The aim is to identify which of 12 crystals of space group Fm-3m that contain oxygen has a longitudinal speed of sound of 6.78 km/s, within 0.10 km/s. The longitudinal speed of sound is calculated for one candidate at a time with PBEsol in VASP. For each candidate, the mean nearest-neighbour distance has been obtained in earlier calculations. These values are listed here.

| candidate | mean nearest-neighbour distance (Å) |
|---|---|
| Ba2MnTeO6 | 2.17 |
| LaAl2BiO6 | 2.04 |
| Ba2NbAlO6 | 2.14 |
| Sr2NbAlO6 | 2.08 |
| Ba2YTaO6 | 2.21 |
| Ca2NbAlO6 | 2.05 |
| K2TaBiO6 | 2.17 |
| Sr6TiO8 | 2.28 |
| Ca2MgSO6 | 1.88 |
| BaSrTi2O6 | 2.13 |
| Ba2ZrPdO6 | 2.18 |
| TiSiPb2O6 | 2.01 |

Among crystals of space group Fm-3m that contain oxygen, a larger mean nearest-neighbour distance has mostly been found together with a lower longitudinal speed of sound in earlier results, and the search is guided accordingly.

1. Starting with Ba2MnTeO6, a value of 5.22 km/s was obtained.
2. As the last result is too low, TiSiPb2O6, with a smaller mean nearest-neighbour distance (2.01 Å), was calculated next and gave 6.33 km/s.
3. Being below the target, the result points to a smaller mean nearest-neighbour distance. For Ca2MgSO6 (mean nearest-neighbour distance 1.88 Å), the calculation gave 8.71 km/s.

The range from 1.88 Å to 2.01 Å is indicated for the mean nearest-neighbour distance of the wanted crystal by the results so far and by the rule used to guide the search. No untried candidate is found in that range, so the search is closed without a result. The closest value obtained was that of TiSiPb2O6, 6.33 km/s.